We run MACE 0.3.16 with MACE-MPA-0 on BaInAuAs2 (P3m1) and change the strain along [0001] under uniaxial stress until the uniaxial stress lands on -0.6 GPa, within 0.1 GPa. The settings we can actually compute are -3, -1.5, +1.5 and +3 %, and that is the full list.

Our first try is at +3 %, and it comes out at 1.1 GPa. Right now we are too high. Here the physics helps: more stretching needs more tensile stress. That points us to +1.5 %, which gives 0.6 GPa. A straight line through our last two results says about -2.1 %. We pick -1.5 %, the setting nearest to it, and get -0.6 GPa. That is within the tolerance, so we stop here after three runs.